Sought: the pressure that gives BaSe (rock salt) an elastic constant C11 of 128.28 GPa ± 3.00 GPa. Method: PBEsol. Program: VASP 6.6.1. Calculations are available only at 0, 1.5, 3 and 6 GPa.

The first run, at 0 GPa, gives 93.53 GPa.

Run 1 was placed at a boundary setting and returned a value below the target. All remaining candidates lie on one side of it. The next run, at 3 GPa, returned 126.66 GPa.

This is within the tolerance of the target, and the search ends.